At which pressure does the Fermi velocity of AlNi (CsCl type) reach 7.32 ×10⁵ m/s, within 0.01 ×10⁵ m/s? We answered this with calculations using PBE in PySCF. We took structures that had already been relaxed with PBEsol. The available runs are restricted to 0, 1.5, 3 and 6 GPa, and intermediate settings were not computed.

Starting at 6 GPa, we obtain 7.45 ×10⁵ m/s.

With the first run at an extreme setting giving too high a value, there was only one way to go, and 3 GPa was run next, giving 7.39 ×10⁵ m/s.

A linear estimate from the last two runs points to about −0.5 GPa. We used 0 GPa, as near to this as possible, and found 7.32 ×10⁵ m/s.

That is close enough to the target, 7.32 ×10⁵ m/s, and the search stops here after three runs.